**Exercise: setting the lattice parameter a of LaPd3B (Pm-3m) by changing the pressure**

We want to know at which pressure the lattice parameter a of LaPd3B (Pm-3m) comes to 4.3552 Å, allowing 0.0070 Å either way. r2SCAN calculations in GPAW 26.7.0 will tell us. You can only run the calculation at the following settings: 0, 4, 8 and 16 GPa.

Starting at 8 GPa, we obtain 4.3211 Å. At this point the result is too low, and pressure usually shortens the lattice parameters. The search therefore continues with 4 GPa, which yields 4.3568 Å. With 4.3568 Å at 4 GPa, the target of 4.3552 Å is met after two runs.